Which of 12 crystals of three elements has a density of 6.179 g/cm³, within 0.300 g/cm³? Density is calculated one candidate at a time with PBEsol in GPAW. Candidates and their known mean atomic mass:

| candidate | mean atomic mass (u) |
|---|---|
| CuAuSn (I4/mmm) | 126.41 |
| NbTlF8 (Amm2) | 44.93 |
| CdPbTe2 (P-4m2) | 143.70 |
| Pt4Si3Ge (Pm) | 117.15 |
| LaCu2Ge2 (I4/mmm) | 82.25 |
| Rb2CdI4 (I4/mmm) | 112.99 |
| Si3PbC4 (Amm2) | 42.44 |
| KIrS2 (P-3m1) | 73.86 |
| TiNbAl6 (P4/mmm) | 37.83 |
| HfSiO4 (P2_1/c) | 45.10 |
| SrZrO3 (P4mm) | 45.37 |
| NbCu6Mo (P-6m2) | 71.27 |

Earlier results for crystals of three elements show that those with a higher mean atomic mass mostly have a higher density. This guides the choice.

First candidate: NbTlF8, density 5.422 g/cm³.

The result is too low, so SrZrO3 follows, its mean atomic mass higher at 45.37 u. Result 5.344 g/cm³.

With SrZrO3 the result moved away from the target. So mean atomic mass is not all that counts, and the search continues. We are below the target, so we move to a higher mean atomic mass and take KIrS2 (73.86 u). The result is 6.166 g/cm³.

That meets the target. The search ends with this crystal after three runs.